Target: a bulk modulus of 118 GPa (tolerance 6 GPa) among 10 crystals that contain cobalt. I run PET-OMat-S in UPET 0.3.1 on one candidate after another.

Earlier calculations give the following volume per atom for the candidates:

| candidate | volume per atom (Å³) |
|---|---|
| LuCo3Ag2 (P6/mmm) | 15.99 |
| Co3NiSi2 (P2_1/m) | 10.70 |
| TiNbCo6 (P4/mmm) | 11.76 |
| HfCo2WO8 (Amm2) | 13.62 |
| Na2MnCoAs2 (P-4m2) | 18.30 |
| Co2Pt2SnSb (R3m) | 19.00 |
| TiNbAl2Co4 (R-3m) | 12.85 |
| Fe2Co3Ni3 (Pmmm) | 11.00 |
| Fe3CoCuPd (Amm2) | 12.31 |
| CoNiPt2 (P3m1) | 13.60 |

Earlier results for crystals that contain cobalt show that those with a larger volume per atom mostly have a lower bulk modulus. I use this to choose the next candidate.

The first crystal I calculate is Co3NiSi2, with a bulk modulus of 211 GPa. Since the value is too high, I pick LuCo3Ag2, whose volume per atom is larger at 15.99 Å³. Result: 121 GPa. This crystal meets the target of 118 GPa, and the search is over.